**On the pressure at which ScGaN2 (P4/mmm) attains a prescribed lattice parameter a**

For ScGaN2 (P4/mmm), the aim is a lattice parameter a of 3.060 Å, within 0.002 Å, and the quantity to be varied is the pressure. The calculations were carried out at the PBEsol level in GPAW. Calculations are, however, available only at 0, 3, 6 and 12 GPa, so the answer must be drawn from these settings alone.

The first run, at 3 GPa, gives 3.073 Å. Because pressure usually shortens the lattice parameters, a value that is too high indicates which side of the range to explore. The next run, at 6 GPa, yields 3.060 Å. This falls within the tolerance, and the search concludes after two runs.